**Selecting from crystals of three elements by effective electron mass**

Target: effective electron mass of 0.15 mₑ ± 0.02 mₑ among 14 crystals of three elements. Candidates are calculated one by one with LDA in CP2K. The table lists the minimum direct gap of each candidate, taken from earlier calculations.

| candidate | minimum direct gap (eV) |
|---|---|
| Al5GaAs6 (P3m1) | 1.343 |
| ZrCoBi (half-Heusler) | 1.706 |
| AlIn6P7 (I-4m2) | 0.804 |
| Zn5HgS6 (P3m1) | 0.905 |
| GaIn2P3 (Cm) | 0.633 |
| Sc2InN3 (Immm) | 1.528 |
| Ga3As2P (I-4m2) | 0.827 |
| Si3SnC4 (P-43m) | 1.758 |
| Ga3B2P5 (R3m) | 1.016 |
| Al2SbAs (Pmn2_1) | 0.927 |
| MgGeN2 (R3m) | 0.395 |
| ZnSn3O4 (P4mm) | 1.456 |
| B4PN3 (P-6m2) | 0.345 |
| Ca3SbCl3 (Pm-3m) | 1.542 |

In earlier results for crystals of three elements, minimum direct gap and effective electron mass mostly rise together: a larger minimum direct gap goes with a larger effective electron mass. The next candidate is chosen on that basis.

The first candidate is GaIn2P3. Its effective electron mass comes out as 0.06 mₑ.

To bring the value up, AlIn6P7 is chosen for its larger minimum direct gap (0.804 eV). Result: 0.07 mₑ.

The result is too low. Moving to a larger minimum direct gap, Zn5HgS6 at 0.905 eV gives 0.14 mₑ.

This crystal is the one that was looked for, and the search ends.